## Determination of the biaxial strain in the (100) plane that gave Al2Ga2AsP3 (Pm) the wanted density

The objective was a density of 3.40 g/cm³ (tolerance 0.01 g/cm³) for Al2Ga2AsP3 (Pm), adjusted through the biaxial strain in the (100) plane. Runs were done in tblite with GFN1-xTB. No runs could be made outside the settings 0, +1.2, +2.4 and +3.6 %.

The search started at +2.4 %, which gave 3.28 g/cm³. It was known that stretching a crystal usually lowers its density. As the current value was too low, the search moved to +1.2 %, which gave 3.34 g/cm³. A straight line through the last two runs reached the target at about 0.0 %. The nearest available setting was 0 %, which gave 3.40 g/cm³. That value lay within the tolerance, and the search was closed.